# Finding the biaxial strain in the (001) plane that gives LaScO3 (Pnma) a chosen effective hole mass

The aim is to find the biaxial strain in the (001) plane that gives LaScO3 (Pnma) an effective hole mass of 0.998 mₑ, to within 0.007 mₑ. Runs with PBE in SIESTA settle the question. The crystal structures were relaxed with PBEsol before these calculations. Runs are available only at the following settings: -2, -1, +1 and +2 %.

At +2 %, the starting point, the result is 1.574 mₑ.

A first run at the edge of the range gave too high a value. There is nothing further out to try, so the search moves inward to -1 %, which yields 1.003 mₑ. That is within the tolerance, so the search ends here.